Target: an ionisation energy of 5.12 eV, within 0.06 eV. Candidates: 13 films that contain tellurium. Method: r2SCAN in VASP, one candidate at a time. The crystal structures were relaxed with PBEsol before these calculations. The following table gives the known band gap of the candidates. All values are from earlier calculations.

| candidate | crystal structure | film | band gap (eV) |
|---|---|---|---|
| MnTe(11-20) | wurtzite | 6.6 Å | 0.70 |
| Sn2Sb2Te5(010) | Cm | 12.4 Å | 0.47 |
| TeSe5(100) | C2 | 5.3 Å | 0.56 |
| GeSnTeS(11-20) | R3m | 6.2 Å | 0.46 |
| CuBiTeO(100) | P4/nmm | 8.0 Å | 0.24 |
| Cd2HgTe2Se(11-20) | P3m1 | 9.0 Å | 1.47 |
| MgHg2Te2S(100) | Imm2 | 8.9 Å | 0.89 |
| ZnCd2Te2S(11-20) | P3m1 | 8.6 Å | 1.94 |
| HgTe(10-10) | wurtzite | 16.0 Å | 0.44 |
| Mg3TeSeS(11-20) | P3m1 | 4.2 Å | 3.54 |
| LiSbTe2(10-10) | P-3m1 | 14.8 Å | 1.00 |
| NaGaTe2(101) | I4/mcm | 10.4 Å | 1.19 |
| Rh4BiAs3Te4(001) | – | 12 Å, Bi at the surface | 0.18 |

For films that contain tellurium, earlier results link the two properties. Those with a larger band gap mostly have a higher ionisation energy. The next candidate is chosen on this basis.

First candidate: MnTe(11-20). Result: 4.89 eV.

Below the target, so we move to a larger band gap. LiSbTe2(10-10) has 1.00 eV and gives 5.05 eV.

Linear estimate: a band gap of about 1.13 eV. Nearest remaining candidate: NaGaTe2(101) (1.19 eV). Result: 5.16 eV.

This is the one that was looked for. The search stops after three runs.